# Al3Cu4 (C2/m): setting the strain normal to the plane by biaxial strain in the (001) plane

For Al3Cu4 (C2/m), the question is which biaxial strain in the (001) plane gives a strain normal to the plane of −2.150 %, to within 0.400 %. It is answered with r2SCAN calculations in VASP. Only the following settings can be calculated: -2, -1, +1 and +2 %.

A first run at +2 % yields −3.390 %. So far the value is too low. It is known that a crystal that is stretched in a plane usually gets thinner across it. Accordingly, −1 % is tried next and gives 1.329 %. A linear estimate from the last two runs puts the target near +1.2 %. The closest setting available, +1 %, gives −1.472 %. Between +1 % and +2 % the result crosses −2.150 %, but no available setting gets close enough. The nearer of the two is +1 % (−1.472 %). A straight-line estimate places the target at about +1.4 %.